It is to be determined which of 11 films that contain silicon reaches a work function of 4.19 eV, with a tolerance of 0.04 eV. The calculations are run one candidate at a time in the unnamed plane-wave code, with PBEsol. The mean nearest-neighbour distance of each candidate, known from earlier calculations, is listed in the table below.

```
candidate        crystal structure                     film  mean nearest-neighbour distance (Å)
CoPtSi2(010)                     –  12 Å, Pt at the surface                               2.2778
TiNbSi4(0001)                    –   9 Å, Ti at the surface                               2.5592
TaW2Si6(100)                  C2/m                   11.9 Å                               2.5659
Ti2MoSi6(001)                 C222                   19.4 Å                               2.5368
Ti4PtSi2Ge(010)                  –   7 Å, Pt at the surface                               2.5540
ThRh2Si2(100)               I4/mmm                    8.1 Å                               2.4860
W3Si4Ge2(010)                 C2/m                    6.9 Å                               2.5333
Hf3Si2(101)                 P4/mbm                    9.6 Å                               2.5939
Co2NiSi6(100)               I4/mmm                    3.8 Å                               2.2736
CeCo2Si2(100)               I4/mmm                    7.8 Å                               2.3486
HfCo2Si2(100)               I4/mmm                    5.5 Å                               2.3084
```

Previous calculations on films that contain silicon mostly show a smaller work function for those with a larger mean nearest-neighbour distance. The search was guided accordingly. For Hf3Si2(101), the first candidate, a work function of 3.76 eV is calculated. The value lies below the target, and a candidate with a smaller mean nearest-neighbour distance is taken: ThRh2Si2(100) (2.4860 Å), which gives 4.19 eV. This crystal matches the target of 4.19 eV within the tolerance and is taken as the result of the search.